**Selecting among crystals that contain boron by mean nearest-neighbour distance**

Using vdW-DF-cx in SIESTA, we calculate the mean nearest-neighbour distance of 12 crystals that contain boron one by one until a value of 2.414 Å, within 0.030 Å, is found. The table below gives the known mean atomic mass for every candidate.

\begin{tabular}{lrr}
\hline
candidate & structure & mean atomic mass (u) \\
\hline
InB3N4 & P-43m & 25 \\
BAs & Fmm2 & 43 \\
B4SbAs2P & R3m & 43 \\
AlBP2 & P-6m2 & 25 \\
BN & Fmm2 & 12 \\
InB3Sb4 & P-43m & 79 \\
GaBO3 & R-3c & 26 \\
InBAsN & P-6m2 & 54 \\
AlBN2 & Amm2 & 16 \\
InB2N3 & Fmm2 & 30 \\
AlBSbN & P-6m2 & 43 \\
Hf3BN2 & Immm & 96 \\
\hline
\end{tabular}

Among crystals that contain boron, a higher mean atomic mass mostly goes with a larger mean nearest-neighbour distance, according to earlier results. The search uses this trend.

1. The calculation begins with AlBN2 and yields 1.548 Å.
2. The value is too low. We therefore turn to InB3Sb4, whose mean atomic mass is higher at 79 u, and obtain 2.410 Å.

With a result matching 2.414 Å, this crystal is the one sought, identified after two runs.